Calculations at the PBEsol level in VASP 6.6.1 were used to locate the strain along [001] under uniaxial stress at which CuAu (P4/mmm) attains a density of 15.188 g/cm³, to within 0.006 g/cm³. Runs can be carried out only at -3, -1.5, 0, +1.5 and +3 %, with no intermediate settings.

A first calculation at 0 % gives a value of 15.231 g/cm³. So far the value is too high. It is known that stretching a crystal usually lowers its density, and the search therefore continues with +3 %, for which we obtain 15.138 g/cm³. According to a linear estimate from the last two runs, the target is reached at about +1.4 %. At +1.5 %, the closest available setting, we find 15.190 g/cm³. The result lies close enough to 15.188 g/cm³ to fall within the tolerance, and no further runs are needed.

The table below lists all of the runs described above, in the order in which they were carried out.

```
strain (%),density (g/cm³)
0,15.231
3,15.138
1.5,15.190
```